For HfB2 (P6/mmm), the strain along [1-100] under uniaxial stress is varied until the density equals 11.01 g/cm³ within 0.01 g/cm³. All runs use r2SCAN in VASP 6.6.1. No settings other than 0, +1, +2 and +3 % are available for runs.

First, 0 % is tried, giving 11.24 g/cm³. So far the result is too high. It is known that stretching a crystal usually lowers its density. The next setting was therefore +1 %, which gave 11.16 g/cm³. The last two runs, joined by a straight line, point to about +2.9 %. At +3 %, the nearest available, 11.01 g/cm³ is obtained. The target of 11.01 g/cm³ is met within the tolerance. The search is complete after three runs.